At what pressure does the density of K2MgCrF6 (I4/mmm) come to 3.34 g/cm³, to within 0.02 g/cm³? I looked for it with CHGNet 0.3.0, run in the chgnet package. Any run would have to use one of 0, 2.5, 5 and 10 GPa.

I started at 0 GPa. That gives 3.10 g/cm³.

Right now the value is too low. Since pressure raises the density, I moved to 2.5 GPa. The value there is 3.23 g/cm³.

A straight line through the last two runs reaches the target at about 4.6 GPa. The nearest available setting is 5 GPa, which gives 3.34 g/cm³.

This is close enough to 3.34 g/cm³. The search ends after three runs.

For reference, this is the full list of runs in order.

| pressure (GPa) | density (g/cm³) |
|---|---|
| 0 | 3.10 |
| 2.5 | 3.23 |
| 5 | 3.34 |